Finding the biaxial strain in the (0001) plane that gives SiP2O7 (P6_3/m) a chosen density

Using PET-OMAD-S in UPET, I searched for the biaxial strain in the (0001) plane at which SiP2O7 (P6_3/m) has a density of 2.75 g/cm³, with a tolerance of 0.01 g/cm³. For this part of the report, the only settings that could be modelled were -1, 0, +1 and +2 %.

Starting at 0 % gives a value of 2.85 g/cm³.
It is known that stretching a crystal usually lowers its density. As the result up to this point was too high, this pointed towards +2 %, which gave 2.75 g/cm³.
This is within the tolerance, so the search ended here.